## Finding the pressure at which K2TeOF4 (Cmcm) reaches a chosen band gap

Using Quantum ESPRESSO with PBEsol, several runs were made to find the pressure at which K2TeOF4 (Cmcm) has a band gap of 4.251 eV, allowing a difference of 0.050 eV. No settings other than 0, 5, 10 and 20 GPa can be used in the calculations.

Starting at 0 GPa, the calculated value is 4.819 eV. Since the first result was too high and it came from the setting at the very end of the range, the search had to move in the only direction left. This led to 5 GPa, which gave 4.517 eV.

Drawing a straight line through the last two results puts the target at about 9.4 GPa. The closest available setting is 10 GPa, and there the value is 4.282 eV. The target of 4.251 eV is reached at 10 GPa, where the value is 4.282 eV. This needed three runs.